Target: a Young's modulus of 81 GPa for CaMg2Sb2 (P-3m1), within 1 GPa. The setting to vary is the pressure. All runs use PBEsol in VASP. Settings are fixed in advance. They are 0, 2, 4, 6 and 8 GPa, and runs are possible at these only.

First run: at 0 GPa, the value is 68 GPa. The first run used the setting at one end of the range. Its value was too low. Only settings on one side remain. The next run uses 2 GPa. It gives 75 GPa. The last two runs define a straight line. It meets the target near 3.7 GPa. The run is made at 4 GPa, the nearest setting, and gives 81 GPa. This is within the tolerance. The search ends.